Finding the share of Ga replaced by In that gives GaN (zinc blende) a chosen lattice parameter a

The question is at which share of Ga replaced by In the lattice parameter a of GaN (zinc blende) reaches 4.633 Å. A tolerance of 0.020 Å is allowed. Calculations with PET-MAD-S 1.6 in UPET 0.3.1 answer it. Only the following settings can be computed: 0, 25, 50, 75 and 100 %.

At 50 %, the first run yields 4.746 Å. The result exceeds the target. We need a second point to see the trend. At 100 %, the value is 4.997 Å.

The linear estimate from the last two runs is about 27 %. We run the nearest setting, 25 %. The result is 4.623 Å. The result is close enough to 4.633 Å. No further run is needed.